## Choice of biaxial strain in the (0001) plane to reach a specified mean nearest-neighbour distance for BiSb3Te5Se (R3m)

For BiSb3Te5Se (R3m), the biaxial strain in the (0001) plane is sought at which the mean nearest-neighbour distance equals 3.026 Å within 0.002 Å. The search uses PBE+D3(BJ) as implemented in VASP. The set of permitted settings is limited to -2, -1, 0, +1 and +2 %, and any run must use one of these.

At +1 %, the starting point, the result is 3.034 Å.

It is known that stretching a crystal usually moves its atoms apart. With the present value too high, the search therefore moves to 0 %, which returns 3.025 Å.

The result is within tolerance, which concludes the search.